I wanted to find which of 13 crystals with the rock-salt structure has a transverse speed of sound of 2.15 km/s, within 0.07 km/s, calculating the transverse speed of sound for one candidate at a time with MACE-MPA-0 in MACE.

For every candidate, the mean atomic mass was known beforehand. It is listed below.

```
candidate  mean atomic mass (u)
CeO                          78
ScAs                         60
NiS                          45
LaP                          85
GeTe                        100
GaTe                         99
AlSe                         53
BAs                          43
EuSe                        115
ScSe                         62
CeS                          86
TiB                          29
LaSb                        130
```

I guide the choice by a trend seen in earlier results for crystals with the rock-salt structure: those with a higher mean atomic mass mostly have a lower transverse speed of sound.

My first calculation was for NiS. It gave 3.08 km/s. Since the value exceeds the target, I took CeO, whose mean atomic mass is higher at 78 u. The result was 2.88 km/s. The result is above the target. Next came GeTe, with a higher mean atomic mass of 100 u, which gave 2.29 km/s. To bring the value down, I picked EuSe, with a higher mean atomic mass (115 u), and got 2.11 km/s. With this result inside the tolerance, I have found the crystal, after four runs.